### Biaxial strain in the (100) plane needed to reach a target mean nearest-neighbour distance in Cr2AlB2 (Cmmm)

At which biaxial strain in the (100) plane does the mean nearest-neighbour distance of Cr2AlB2 (Cmmm) reach 2.0166 Å, within 0.0007 Å? This is answered here by calculations with PBEsol in VASP. The data set covers the settings -1, -0.5, 0, +0.5 and +1 % and no others.

The search starts at 0 %, and the value there is 2.0096 Å. Because stretching a crystal usually moves its atoms apart, a result that is too low tells us which side to search on. The next run uses +1 % and gives 2.0163 Å. This is close enough to 2.0166 Å to stop, after two runs in total.